Locating the strain along [100] under uniaxial stress at which ZrHfN2 (P4/mmm) attains a prescribed volume per atom

This section follows a search for the strain along [100] under uniaxial stress that gives ZrHfN2 (P4/mmm) a volume per atom of 11.83 Å³, within 0.01 Å³, the volume per atom being calculated with rev-vdW-DF2 in CP2K 2026.2. Runs are possible at no settings other than -2, -1, 0, +1 and +2 %, so the question can be answered only to within the spacing of this set.

The first run, at -1 %, gives 11.78 Å³. It is known that stretching a crystal usually gives it more volume. With the current value too low, this fixes the side on which the search must continue, and the run with 0 % returned 11.83 Å³. This meets the target 11.83 Å³ within the tolerance, which concludes the search after two runs.